## A wanted band gap among crystals that contain copper

Among 10 crystals that contain copper, the one with a band gap of 1.764 eV, within 0.090 eV, is sought. The band gap is calculated for one candidate at a time, with HSE06 in VASP. For each candidate, volume per atom has already been calculated. The results are given in the table.

```
candidate,structure,volume per atom (Å³)
GaCuTe2,I-42d,27.629
Zn2AlCuTe4,I-4,28.211
InCd2CuSe4,I-42m,26.906
CdCu2SiTe4,I-42m,28.281
Y2CuAgO4,P-6m2,15.908
ZnCuAgSiSe4,I-4,22.947
ZnCu2GeS4,I-42m,18.805
CuAg3Sb4S8,Pm,23.150
Y2AlCu3O6,C2/m,13.371
Ga2Cu2Te3S,C2,25.224
```

Among crystals that contain copper, a larger volume per atom has mostly been found together with a smaller band gap. The choice of candidates is guided by this.

The first candidate is Ga2Cu2Te3S. Its band gap comes out as 1.466 eV. The result is too low. A smaller volume per atom is therefore sought. CuAg3Sb4S8 is chosen (23.150 Å³), and it gives 1.756 eV. This crystal is accordingly the one looked for, and no further crystals are examined.